**RbBa4Sb3O (I4/mcm): adjusting the biaxial strain in the (001) plane to match a given mean nearest-neighbour distance**

Let us find the biaxial strain in the (001) plane at which RbBa4Sb3O (I4/mcm) reaches a mean nearest-neighbour distance of 2.865 Å, to within 0.002 Å. We try settings one at a time, calculating each with VASP at the PBE level. For this exercise, a calculation can be done at -2, -1, 0, +1 and +2 %, but not in between or beyond these values.

We start at +1 %. The result is 2.896 Å.

The current value is too high, and stretching a crystal usually moves its atoms apart. Both together point to 0 % as the next setting. Running it gives 2.886 Å.

Drawing a straight line through the last two points, we expect the target near -2.1 %. We run the closest setting, -2 %, and get 2.865 Å.

We are done. At -2 % the result is 2.865 Å, close enough to the target of 2.865 Å, after three runs in total.

All of the runs so far are collected in the following table, listed in the order they were made.

| strain (%) | mean nearest-neighbour distance (Å) |
|---|---|
| 1 | 2.896 |
| 0 | 2.886 |
| -2 | 2.865 |